Calculations with r2SCAN in the unnamed plane-wave code were run one candidate at a time to find which of 14 films with (100) faces that contain silicon gives a work function of 4.11 eV within 0.07 eV.

Previously calculated mean nearest-neighbour distances of the candidates are listed below.

```
candidate,crystal structure,film,mean nearest-neighbour distance (Å)
ThGaSi(100),I-4m2,6.2 Å,2.6495
Ni2SiGe(100),P2_1,13.6 Å,2.3339
Cu2SiTe3(100),Imm2,6.3 Å,2.4962
HfNi2Si2(100),I4/mmm,5.6 Å,2.3253
Zr3Si(100),P4_2/n,10.9 Å,2.7495
ZrTiSi3Ge(100),C2,6.6 Å,2.5347
LaCoSi(100),P4/nmm,8.0 Å,2.4459
ThCu2Si2(100),P4/nmm,4.1 Å,2.4522
TiTaSi2Ge2(100),C2,8.5 Å,2.5309
Ti2Ta3WSi6(100),–,"10 Å, W at the surface",2.5381
MgGa2SiN4(100),I-42m,4.5 Å,1.8053
NbSi2(100),I4/mmm,8.2 Å,2.5754
ZrNi2Si2(100),I4/mmm,11.2 Å,2.3471
LuRu2Si2(100),I4/mmm,6.2 Å,2.4809
```

Among films with (100) faces that contain silicon, earlier data showed mean nearest-neighbour distance and work function mostly moving in opposite directions: a larger mean nearest-neighbour distance usually meant a smaller work function. Candidates were picked accordingly.

The initial candidate, Zr3Si(100), yielded a work function of 3.47 eV. Too low. The next candidate, ZrTiSi3Ge(100), had a smaller mean nearest-neighbour distance (2.5347 Å) and gave 4.11 eV. The result met the target of 4.11 eV within the tolerance, so this was the crystal being sought.